Using the unnamed code with PBE, we calculate the density of 14 crystals of two elements one at a time, until one reaches 2.227 g/cm³ within 0.200 g/cm³.

Each candidate comes with a known mean atomic mass, listed here.

| candidate | mean atomic mass (u) |
|---|---|
| FeO (CsCl type) | 35.9 |
| NaBe (P4/mmm) | 16.0 |
| CsTl (CsCl type) | 168.6 |
| Si2P3 (I4/mmm) | 29.8 |
| Zn5O3 (P3m1) | 46.9 |
| Ba7O (Fm-3m) | 122.2 |
| ZrB (rock salt) | 51.0 |
| CaNb (CsCl type) | 66.5 |
| Be7S (Cmmm) | 11.9 |
| BiTe (P6_3/mmc) | 168.3 |
| Be4S (Pm-3m) | 13.6 |
| Ti2H3 (P-3m1) | 19.8 |
| Ta2Al3 (P6/mmm) | 88.6 |
| Sn4H (I4/mmm) | 95.2 |

Earlier results for crystals of two elements show that those with a higher mean atomic mass mostly have a higher density. We use this to guide the choice of candidates.

Our starting candidate is Be4S. Its density turns out to be 1.733 g/cm³. That lies below the target, so we look for a higher mean atomic mass. The choice is Si2P3, whose mean atomic mass is 29.8 u, and the result is 2.106 g/cm³. With this, the target of 2.227 g/cm³ is met, and the search among the crystals ends.